# Finding the share of Li replaced by Cu that gives LiNbO3 (R3c) a chosen maximum gap near the Fermi level

Here is our question. At which share of Li replaced by Cu does the maximum gap near the Fermi level of LiNbO3 (R3c) reach 1.58 eV, within 0.01 eV? We answer it with optB88-vdW calculations in CP2K 2026.2. The structures used here were not relaxed with the same method. They were relaxed beforehand with HSE06. Only the following settings can be chosen for a run: 0, 7.14, 12.5 and 25 %.

First we try 0 %. We obtain 3.63 eV. The first run sat at one end of the range of settings, and its result came out too high. That leaves settings on one side only. The next run, at 12.5 %, gives 1.58 eV. The result is close enough to the target of 1.58 eV. We can stop the search now.